### Searching crystals of space group P3m1 for a chosen effective electron mass

Among 12 crystals of space group P3m1, we look for one with an effective electron mass of 0.45 mₑ, within 0.04 mₑ. We calculate candidates one by one with LAK in VASP 6.6.1. All structures here are relaxed beforehand with PBE. We already know the minimum direct gap of each candidate from previous calculations. The values are as follows.

```
candidate,minimum direct gap (eV)
MgZn2SeS2,2.65
YScAlN3,2.19
InAgPCl,1.52
LaScO3,4.20
LiYTeO,1.02
LaLu2ScO6,4.38
Al2GaSb2As,0.71
Be2CdHgTe4,1.20
Ga4In2As3P3,0.38
LaLu2AlO6,3.80
Si3Pb2C5,0.55
Al5GaIn2N8,1.55
```

Earlier results for crystals of space group P3m1 show that those with a larger minimum direct gap mostly have a larger effective electron mass. We use this to guide the choice.

First we calculate Be2CdHgTe4, which gives an effective electron mass of 0.13 mₑ.

Too low. A larger minimum direct gap should help, so we try MgZn2SeS2 (2.65 eV) and get 0.22 mₑ.

The result falls short, so we pick LaLu2AlO6, whose minimum direct gap is larger at 3.80 eV. We obtain 0.52 mₑ.

The three runs do not produce a match. We expect the wanted crystal to have a minimum direct gap between 2.65 eV and 3.80 eV, based on the results so far and the guiding rule, yet no untried candidate falls between these values. The closest result remains 0.52 mₑ, for LaLu2AlO6.